# Finding a crystal with a chosen minimum direct gap among crystals of space group Cc

Out of 9 crystals of space group Cc, the goal is one with a minimum direct gap of 2.5 eV, within 0.1 eV. Candidates are calculated one after another with r2SCAN in VASP. Here are the mean nearest-neighbour distances of the candidates, taken from calculations done before:

| candidate | mean nearest-neighbour distance (Å) |
|---|---|
| AlAgSeS | 2.363 |
| Al3GaSb4 | 2.668 |
| AlCuSeS | 2.305 |
| Na4GeO3 | 2.066 |
| AlAuSeS | 2.323 |
| SiGeO4 | 1.632 |
| GeO2 | 1.740 |
| Ga2TeSeS | 2.388 |
| Si3GeC2 | 1.979 |

Looking at earlier results for crystals of space group Cc, the ones with a larger mean nearest-neighbour distance mostly show a smaller minimum direct gap, so the mean nearest-neighbour distance serves as a guide in the choice.

First up is SiGeO4, with a minimum direct gap of 5.4 eV. To bring the value down, the next candidate needs a larger mean nearest-neighbour distance. That is AlCuSeS, with 2.305 Å, which gives 1.9 eV. Drawing a straight line through the last two points, the target sits near a mean nearest-neighbour distance of 2.190 Å. The closest remaining crystal is Na4GeO3, at 2.066 Å, which gives 2.4 eV. So this crystal is the one, found after three runs.